Finding the strain along [001] under uniaxial stress that gives Cs2InAgF6 (Fm-3m) the wanted uniaxial stress

At which strain along [001] under uniaxial stress does the uniaxial stress of Cs2InAgF6 (Fm-3m) come to 0.94 GPa, within 0.10 GPa? Calculations with PBEsol in GPAW 26.7.0 answer this. The available settings are limited to -3, -1.5, +1.5 and +3 %, and no runs are possible between or beyond them.

The search begins at −3 %. The result is −1.49 GPa. So far the result is too low. It is known that more stretching needs more tensile stress, and this points to +1.5 % as the next setting. That run gives 0.54 GPa. Drawing a straight line through the last two results gives about +2.4 % for the target. The closest setting that can be run is +3 %. It gives 0.98 GPa. That is within the accepted range of the target, so the search finishes here.